Among 10 films that contain aluminium, we look for one with an electron affinity of 3.68 eV, to within 0.05 eV. Candidates are calculated one after another with HSEsol in VASP 6.6.1. The geometries are those obtained by relaxing each crystal with PBE. Before the search, the band gap of each candidate is known from previous calculations, as listed below.

```
candidate         crystal structure    film  band gap (eV)
Al2InAs3(010)                  Imm2  18.7 Å          1.455
MgAlGaO4(11-20)                 R3m   6.3 Å          4.048
Al2CS(11-20)                    R3m  13.8 Å          1.583
AlP(110)                zinc blende   5.8 Å          1.058
AlIn2As3(11-20)                P3m1   4.3 Å          2.316
AlGaSbAs(11-20)                P3m1   4.2 Å          2.270
AlGa2Sb3(100)                  Imm2   4.4 Å          1.749
AlInCu2O4(11-20)              P-3m1   7.8 Å          1.504
Al5As3P2(11-20)                 R3m   8.0 Å          1.882
Al3InSb2P2(010)                  Cm   6.3 Å          0.907
```

Earlier results hold a useful trend for films that contain aluminium. Their electron affinities mostly fall as their band gaps rise, so a larger band gap points to a smaller electron affinity, and this guides the choice.

For the first candidate, AlP(110), the result is 5.04 eV. The result is too high. With a larger band gap of 4.048 eV, MgAlGaO4(11-20) is next and gives 3.32 eV. The value falls short of the target. A crystal with a smaller band gap is next, AlGaSbAs(11-20) with 2.270 eV, and it gives 3.58 eV. Linear estimate for the band gap: about 1.586 eV. The nearest remaining candidate, Al2CS(11-20) at 1.583 eV, gives 3.70 eV. Its value matches the target of 3.68 eV within the tolerance, so this is the crystal we were looking for.